At what pressure does the density of NbBiTe4 (P2_1/m) come to 7.7 g/cm³, within 0.1 g/cm³? To answer this, we ran calculations with r2SCAN+D3(BJ) in VASP 6.6.1 at a sequence of settings. Our runs are restricted to 0, 1, 2 and 3 GPa, which means any answer must come from among these points.

Our starting point was 0 GPa, where the calculation gave 7.5 g/cm³.

Since pressure raises the density, and the value found so far was too low, the search shifted to 2 GPa, where the result was 7.9 g/cm³.

Following a straight line through the previous two results, we expected to meet the target at about 1.0 GPa. The closest available setting, 1 GPa, gave 7.7 g/cm³.

That is close enough to the target of 7.7 g/cm³, and no further runs were needed.